We want to find the strain along [11-20] under uniaxial stress at which CoNiSi4 (R-3m) has a volume per atom of 13.027 Å³, within 0.008 Å³. The runs are done with PBE in the unnamed plane-wave code. Keep in mind that calculations are available only at -0.75, 0, +0.75 and +1.5 %, so the answer has to be one of these settings.

Starting at 0 %, we find 13.002 Å³. So far the result is too low. Recall that stretching a crystal usually gives it more volume. Following that, we try +1.5 % next and obtain 13.089 Å³. Drawing a straight line through the last two results, we expect the target at about +0.43 %. The nearest setting we can use is +0.75 %, and it gives 13.044 Å³. Neither 0 % nor +0.75 % gives a result within the tolerance, although the target of 13.027 Å³ lies between them and they are adjacent settings. The closest result is the one for +0.75 %, namely 13.044 Å³. A straight-line estimate between the two places the target at about +0.45 %.